Calculations in VASP with PBE+rVV10L are used here. They should find the biaxial strain in the (001) plane at which ScCu2 (I4/mmm) reaches a strain normal to the plane of -0.712 %, within 0.200 %. Only a limited set of settings is available. It consists of -1.6, -0.8, +0.8 and +1.6 %.

Run one is at +1.6 %. It yields -1.393 %.

We know that a crystal that is stretched in a plane usually gets thinner across it. The current value is too low. This points to -0.8 % as the next setting. The result is 0.787 %.

By a straight line through the last two points, the target lies at about +0.85 %. The run at +0.8 %, the nearest setting, gives -0.725 %.

It meets the tolerance. In total the search took three runs.